For Mg2Zn2Te3Se (Fmm2), we look for the strain along [100] under uniaxial stress giving a volume per atom of 29.184 Å³, accepting results within 0.010 Å³. The calculations use r2SCAN in VASP. The workflow supports runs at the following settings only: -1.5, -1, -0.5 and 0 %.

The first run, at 0 %, gives 29.306 Å³. Because stretching a crystal usually gives it more volume and the current value is too high, the workflow selects -0.5 % as the next setting. It returns 29.244 Å³. A straight line through the last two runs reaches the target at about -0.98 %. The nearest available setting is -1 %, which gives 29.178 Å³. The result is close enough to 29.184 Å³, and the search stops here after three runs.